Matching a wanted density of states near the Fermi level within films that contain titanium

Which of 10 films that contain titanium has a density of states near the Fermi level of 0.68 states/eV per atom, within 0.04 states/eV per atom? Candidates are calculated one at a time, using PBEsol in GPAW 26.7.0. The mean nearest-neighbour distance of every candidate is known from earlier calculations. It is listed below.

<table>
<tr><th>candidate</th><th>crystal structure</th><th>film</th><th>mean nearest-neighbour distance (Å)</th></tr>
<tr><td>TiNbSi3Ge(100)</td><td>C2</td><td>4.2 Å</td><td>2.558</td></tr>
<tr><td>HfTiSi3Ge(100)</td><td>C2</td><td>4.3 Å</td><td>2.497</td></tr>
<tr><td>TiNb(100)</td><td>Cmmm</td><td>9.7 Å</td><td>2.724</td></tr>
<tr><td>Hf4TiC5(100)</td><td>C2/m</td><td>9.3 Å</td><td>2.150</td></tr>
<tr><td>ZrTiSiGe(001)</td><td>P2_1/m</td><td>13.6 Å</td><td>2.550</td></tr>
<tr><td>LaMgTi2(111)</td><td>–</td><td>9 Å, Ti at the surface</td><td>2.940</td></tr>
<tr><td>TiC(110)</td><td>rock salt</td><td>6.1 Å</td><td>2.023</td></tr>
<tr><td>Ti2Pd3(001)</td><td>Cmcm</td><td>6.8 Å</td><td>2.569</td></tr>
<tr><td>Ti2NbN3(001)</td><td>I4/mmm</td><td>6.4 Å</td><td>2.076</td></tr>
<tr><td>Ti2Zn(001)</td><td>I4/mmm</td><td>21.4 Å</td><td>2.719</td></tr>
</table>

The choice is guided by earlier results for films that contain titanium. There, a larger mean nearest-neighbour distance usually means a higher density of states near the Fermi level. The first candidate is Hf4TiC5(100). Its density of states near the Fermi level comes out at 0.50 states/eV per atom. The result falls short of the target. So the search moves to a larger mean nearest-neighbour distance, picking HfTiSi3Ge(100) (2.497 Å). The result is 0.57 states/eV per atom. Too low. Ti2Pd3(001), with a larger mean nearest-neighbour distance of 2.569 Å, comes next. It yields 0.97 states/eV per atom. By a linear estimate, the target lies near a mean nearest-neighbour distance of 2.517 Å. The next candidate is ZrTiSiGe(001) (2.550 Å), the closest left. It gives 0.70 states/eV per atom. This crystal fits the requirement. No further candidates are needed.